Using VASP 6.6.1 at the r2SCAN level, we looked for a crystal among 16 crystals of space group P-42m whose band gap is 1.770 eV, within 0.100 eV, one calculation at a time. All structures were relaxed with PBE before these calculations.

For all candidates the mean atomic mass is already available:

```
candidate,mean atomic mass (u)
Ga2InSbN4,54
BaNaGaIn2P4,65
Al5Ga2InN8,31
MgZn5Sb4,84
ZrTiGe2O8,34
SiGePb2C4,70
CaZn6CdS8,50
Zn3Sn3As4,85
NaLi2TiCuSe4,52
Cd3Cu3P4,65
Cd3Hg3P4,106
NaLi2HfCuSe4,66
In4Sb2AsP,101
ZrHf2TiO8,52
B4BiSbAs2,65
Zn2CdHgSe4,95
```

The choice is guided by earlier results for crystals of space group P-42m: in these, a higher mean atomic mass usually comes with a smaller band gap. The first candidate is B4BiSbAs2, with a band gap of 0.766 eV. The value is too low, so the next candidate, NaLi2TiCuSe4, has a lower mean atomic mass (52 u). It yields 1.774 eV. So this is the one, and the search is complete after two runs.